Setting the mean nearest-neighbour distance of ZrTi3Si3Ge (Pm) by biaxial strain in the (001) plane

Which biaxial strain in the (001) plane gives ZrTi3Si3Ge (Pm) a mean nearest-neighbour distance of 2.56 Å? A deviation of up to 0.01 Å is accepted. The mean nearest-neighbour distance is calculated with r2SCAN in VASP 6.6.1. Calculations can be done for 0, +1.2, +2.4 and +3.6 % and for no other setting.

The first run, at 0 %, gives 2.52 Å. The result is too low, and stretching a crystal usually moves its atoms apart. So +2.4 % is the next setting. It yields 2.56 Å. This is within the tolerance. The search ends.